# A computational search of crystals of space group C2/m that contain gallium for a specified longitudinal speed of sound

Using PBEsol in the unnamed plane-wave code, we calculate the longitudinal speed of sound of 9 crystals of space group C2/m that contain gallium in sequence until one reaches 4.8 km/s within 0.2 km/s. For each candidate, the volume per atom is known from earlier calculations and is listed below.

```
candidate    volume per atom (Å³)
HfZn3AlGa2                 17.467
Al2Ga2SnO8                 11.213
ScGa4In3O12                11.413
Sc2GaIn2N5                 11.406
Sc4AlGaN6                  10.460
Sc5GaN6                    10.890
GdGa3O6                    12.481
Sc3Ga4InO12                11.093
AlGa2Au3O6                 11.653
```

Guided by earlier results for crystals of space group C2/m that contain gallium, in which the longitudinal speed of sound is mostly lower where the volume per atom is larger, the search proceeds accordingly. For AlGa2Au3O6, the first candidate, the longitudinal speed of sound comes out as 5.1 km/s. Too high: the next candidate needs a larger volume per atom. GdGa3O6, at 12.481 Å³, yields 5.8 km/s. Contrary to the expected trend, GdGa3O6 moves the result away from the target. The volume per atom is clearly not the whole story. To lower the result, the search moves to a larger volume per atom with HfZn3AlGa2 (17.467 Å³), which gives 4.7 km/s. After three runs, this crystal is identified as the one sought.